## Target density for Si6GeC3 (Cm): a search over biaxial strain in the (001) plane

Here the biaxial strain in the (001) plane is varied until the calculated density of Si6GeC3 (Cm) lies within 0.01 g/cm³ of 3.23 g/cm³. All runs use PET-OMat-S in UPET 0.3.1. No runs can be made between the listed settings, which are -1, 0, +1 and +2 %.

At +1 %, the starting point, the result is 3.15 g/cm³. It is known that stretching a crystal usually lowers its density. With the value so far too low, the workflow continues on the side this indicates and calculates 0 %, which yields 3.19 g/cm³. A linear estimate based on the last two runs gives about -1.0 %, and the run at the nearest available setting, -1 %, results in 3.23 g/cm³. This meets the target within the allowed tolerance, and the search ends with three runs in total.